# Al7InN8 (Cm): adjusting strain along [100] under uniaxial stress to reach a wanted minimum direct gap

The question is at which strain along [100] under uniaxial stress the minimum direct gap of Al7InN8 (Cm) reaches 2.57 eV, to within 0.01 eV. We answer it by calculation with PBEsol in VASP. It is worth stating the constraint explicitly: the only settings available for runs are -0.8, 0, +0.8 and +1.6 %.

The first calculation is done at 0 %. It gives 2.59 eV. The value is above the target. With a single point the direction is not yet known, so a second run follows at +1.6 %. It gives 2.47 eV. The target is enclosed by the runs at 0 % and +1.6 %. A run at +0.8 %, between the two, gives 2.53 eV. No setting delivers a result within the tolerance. The target of 2.57 eV is bracketed by the adjacent settings 0 % and +0.8 %, but neither one is close enough. We therefore report 0 %, with 2.59 eV, as the nearest, and note that a linear estimate puts the target at about +0.27 %.